ThAgPO (P4/nmm): the thickness of a film with (100) faces is sought at which the mean nearest-neighbour distance equals 2.397 Å within 0.003 Å. Runs use MACE-MPA-0 in MACE. The available settings are limited to 4, 5.9, 7.9 and 9.9 Å.

The search begins at 4 Å, with a result of 2.352 Å. The first run used the setting at one end of the range, and its value came out too low. That leaves only the settings on one side, so 5.9 Å is tried next. It gives 2.385 Å. Right direction, too short a step. The next run, at 9.9 Å, gives 2.419 Å. Target between 5.9 Å and 9.9 Å. Intermediate run at 7.9 Å: 2.396 Å. The result lies within tolerance. Total: four runs.

The table gives every run in chronological order.

| thickness (Å) | mean nearest-neighbour distance (Å) |
|---|---|
| 4 | 2.352 |
| 5.9 | 2.385 |
| 9.9 | 2.419 |
| 7.9 | 2.396 |